# Finding the biaxial strain in the (001) plane that gives CuAu (P4/mmm) a chosen density

The task is to find the biaxial strain in the (001) plane at which CuAu (P4/mmm) has a density of 14.318 g/cm³, within 0.010 g/cm³, using PBE in the unnamed code. The choice is limited to -2, -1, 0, +1 and +2 %, since runs are possible only there.

Starting at 0 %, the value is 14.417 g/cm³.

The value so far is too high. Since stretching a crystal usually lowers its density, the next setting is +2 %, which gives 14.321 g/cm³. That is close enough to 14.318 g/cm³. The search needed two runs in all.